For ZrSi3O8 (Fmm2), the share of Si replaced by Sn is sought at which the volume per atom equals 27.0 Å³ to within 0.5 Å³. Each run uses PBE in VASP 6.6.1. Calculations are available only at 0, 33.3, 66.7 and 100 %.

At 33.3 %, the first run yields 22.9 Å³. This lies below the target, and the direction is not yet known. The second run, at 0 %, gives 20.9 Å³.

The wrong direction was taken. At 66.7 %, on the other side, the value is 27.1 Å³. The target is reached at 66.7 %, where the value is 27.1 Å³. In total, three runs were made. Exactly 27.0 Å³ would require about 65.9 %, as interpolation between the runs shows.